Take 15 crystals of space group P-6m2. We look for an elastic constant C11 of 459.72 GPa, with a tolerance of 20.00 GPa. We calculate one crystal after another with PET-OMAD-S in UPET 0.3.1.

From earlier calculations, we already know the formation energy of each candidate. Here they are.

```
candidate  formation energy (eV/atom)
Ta2NbN3                         −1.36
HfTi7S8                         −1.65
AgAu2Sn                          0.00
WMo3N4                          −0.59
HfGaHg                          −0.22
GaIr2Sn                         −0.17
Zr2HfTiN4                       −1.88
La2Be3P4                        −0.63
La2Y2Si3                        −0.38
BaAlGa                          −0.33
Ti4ZnSnN2                       −1.21
W2SiC                           −0.12
Ba2Ag2TeC                        0.03
Hf2NbMoN4                       −1.35
ScTi6Mo                          0.10
```

For crystals of space group P-6m2, a higher formation energy mostly goes with a lower elastic constant C11. That is what earlier results show. So it guides which candidate we pick. We calculate La2Y2Si3 first and get 73.07 GPa. We fell short. So we pick Zr2HfTiN4, which has a lower formation energy of −1.88 eV/atom. The result is 447.07 GPa. That is close enough to the target. This crystal is the one, and it took two runs to find.